# Crystals of space group R-3m that contain chlorine screened for minimum direct gap

The question is which of 8 crystals of space group R-3m that contain chlorine has a minimum direct gap of 1.038 eV, within 0.200 eV. I calculated the minimum direct gap for one candidate at a time, with PBE in GPAW 26.7.0. I took structures that had already been relaxed with PBEsol.

Below is the mean atomic mass of each candidate, known before the search.

```
candidate	mean atomic mass (u)
Cs2LiScCl6	53.0
RbKCl2	48.9
LiAgCl2	46.4
Ag2BrCl	82.8
CuAgCl2	60.6
Ba2CuClO2	67.6
InCuCl4	53.4
NaLiCl2	25.2
```

Earlier results for crystals of space group R-3m that contain chlorine show that those with a higher mean atomic mass mostly have a smaller minimum direct gap. I used that to choose among the candidates.

I started with LiAgCl2, which gives 3.042 eV.

The result is above the target. I moved to a crystal with a higher mean atomic mass, CuAgCl2 with 60.6 u. It comes out at 0.225 eV.

The last two results, on a straight line, reach the target at a mean atomic mass near 56.5 u. Among the candidates left, InCuCl4 is nearest with 53.4 u. It comes out at 1.023 eV.

That settles it, after three runs in total.